**Screening of crystals that contain caesium by effective hole mass**

The task is to find a crystal with an effective hole mass of 0.955 mₑ, within 0.080 mₑ, among 12 crystals that contain caesium. Calculations run one by one with PBE in VASP 6.6.1.

Earlier calculations give the minimum direct gap for every candidate. These values are listed here.

\begin{tabular}{lrr}
\hline
candidate & structure & minimum direct gap (eV) \\
\hline
Cs2Sn2I3Br3 & Pmmm & 0.42 \\
Cs2InAuI6 & Pmn2\_1 & 0.33 \\
CsLaAl2As2 & Pm & 0.40 \\
CsLiS & P6\_3/mmc & 2.28 \\
CsTlCl2 & P-3m1 & 3.65 \\
Cs2TlBiBr6 & Fm-3m & 1.75 \\
CsInSO & Pmm2 & 0.49 \\
Cs3BiSbCl9 & P3m1 & 2.88 \\
Cs2Ge2I3Cl3 & P-4m2 & 0.77 \\
Cs2Pb2I3Cl3 & Pmmm & 1.35 \\
CsMgCl3 & P6\_3/mmc & 5.11 \\
CsPbI2Cl & Pmmm & 2.45 \\
\hline
\end{tabular}

Guide for this search: among crystals that contain caesium, those with a larger minimum direct gap mostly have a larger effective hole mass. This comes from earlier results. The search starts with Cs3BiSbCl9, which gives 1.332 mₑ. That is too high. Next comes a crystal with a smaller minimum direct gap: CsLiS, at 2.28 eV. It gives 0.943 mₑ. The target was 0.955 mₑ. This crystal meets it. No further candidates are needed.